We look for the biaxial strain in the (110) plane at which In2BiSb (P4mm) has an in-plane stress of 0.7 GPa. A difference of 0.1 GPa is allowed. The runs use LDA in SIESTA 5.4.2. The choice is limited to -2.4, -1.2, +1.2 and +2.4 %. A run at a setting in between is not possible.

At -1.2 %, the first run gives -0.8 GPa. The last run gives a value that is too low. The next setting follows from the fact that more stretching needs more tensile stress. It is +1.2 %, and it gives 0.7 GPa. That is within the tolerance, so the search stops here.